For GaAlSb2 (R3m), the question is which shear strain between [1-100] and [11-20] brings the minimum direct gap to 0.18 eV within 0.01 eV. Calculations with PBEsol in the unnamed code were used to find out. For this part of the report, the only settings that could be modelled were 0, +1.12, +2.25 and +3.38 %.

Starting at +1.12 % gives a value of 0.25 eV. This is too high. One result is not enough to tell which way to move, so a second run was done at 0 %, and it gives 0.29 eV. The last two runs, joined by a straight line, point to about +3.1 %. At +3.38 %, the closest setting to that, the value is 0.18 eV. The result is within the tolerance of the target, so the search finished after three runs.